The task is to find the biaxial strain in its plane at which MgCl2 (single layer) has a maximum zone-centre phonon frequency without LO shift of 394 cm⁻¹. A deviation of 1 cm⁻¹ is allowed. Each run is a calculation with HSE12s, done in VASP. The allowed settings are -0.5, 0, +0.5 and +1 %. We cannot run a calculation at any other setting.

Start with 0 %. The calculation returns 402 cm⁻¹.

This is too high. One run does not show which way to go. So a second run is made at +1 %. It gives 394 cm⁻¹. This meets the target of 394 cm⁻¹ within the tolerance. The search took two runs.